The aim here is to find the biaxial strain in the (001) plane at which Cu3Pd (Cu3Au type) has a Fermi velocity of 7.170 ×10⁵ m/s, give or take 0.020 ×10⁵ m/s. Each run uses PBE in CP2K 2026.2. For the record, PBEsol was used to relax the crystal structures before these values were calculated. The available settings are limited to -4.5, -3, -1.5 and 0 %.

The search opens with a run at 0 %. The result is 7.058 ×10⁵ m/s. Run one used an extreme setting, and its value was too low. That leaves settings on one side only, and -3 % comes next, giving 7.347 ×10⁵ m/s. A straight line through the last two runs reaches the target at about -1.2 %. The nearest available setting is -1.5 %, which gives 7.173 ×10⁵ m/s. This is close enough to 7.170 ×10⁵ m/s, and the search ends.